Among 12 crystals that contain nitrogen, the one with an effective hole mass of 1.033 mₑ, within 0.040 mₑ, was sought. The effective hole mass was calculated for one candidate at a time at the LDA level with GPAW. The atomic positions and cell parameters had been optimized with PBE before these calculations were performed. Earlier calculations provide the minimum direct gap for every candidate. These values are given below.

| candidate | structure | minimum direct gap (eV) |
|---|---|---|
| ScInN2 | R-3m | 2.293 |
| Si3Ge3N8 | Pm | 3.147 |
| Si5GeN8 | Pm | 4.013 |
| ZrSiGeN4 | Pm | 1.812 |
| Sc2Ga3InN6 | Amm2 | 0.732 |
| AlGa2N3 | P3m1 | 2.320 |
| Si3N4 | P31c | 4.563 |
| YGa5N6 | P3m1 | 1.597 |
| Ga2InB3N6 | P3m1 | 0.651 |
| B2PN | P3m1 | 1.015 |
| Ga3In4BN8 | Pm | 0.331 |
| InBN2 | P3m1 | 0.795 |

Candidates were selected with the help of earlier results for crystals that contain nitrogen, which show that a larger minimum direct gap mostly coincides with a larger effective hole mass.

1. For AlGa2N3, the first candidate, the effective hole mass was calculated as 0.450 mₑ.
2. A crystal with a larger minimum direct gap was required, since the result was too low. For Si5GeN8, with 4.013 eV, the calculation yielded 1.050 mₑ.

Agreement within the tolerance was thereby obtained, and the search among the crystals was ended after two runs.